To find the pressure for which the lattice parameter c of TiO2 (C2/m) equals 6.612 Å within 0.004 Å, we run a series of PET-OMat-S calculations in UPET 0.3.1. The calculations are limited to a fixed set of settings, namely 0, 2, 4 and 6 GPa.

At 0 GPa, the starting point, the result is 6.642 Å. So far the value is too high. Since pressure usually shortens the lattice parameters, the next run moves to the side that this points to, with 4 GPa, and gives 6.588 Å.

From a linear estimate based on the last two runs, the target lies at about 2.2 GPa. Running at 2 GPa, the nearest available setting, yields 6.614 Å. The result falls within the tolerance, which completes the search in three runs.